For In4AsP3 (Amm2), the strain along [001] under uniaxial stress giving a uniaxial stress of -1.016 GPa within 0.100 GPa is searched for, using PBEsol as implemented in VASP. The settings considered here are restricted to -2, -1, +1 and +2 %.

The search is begun at +2 %, where 1.137 GPa is found. It is known that more stretching needs more tensile stress. With the current value too high, the calculation was therefore repeated at -1 %, which yielded -0.532 GPa. From a straight line through the two most recent results, the target is expected at about -1.9 %. The run is made at -2 %, the nearest available setting, and gives -1.037 GPa. With this value, the target of -1.016 GPa is met within the tolerance, so the search was ended after three runs.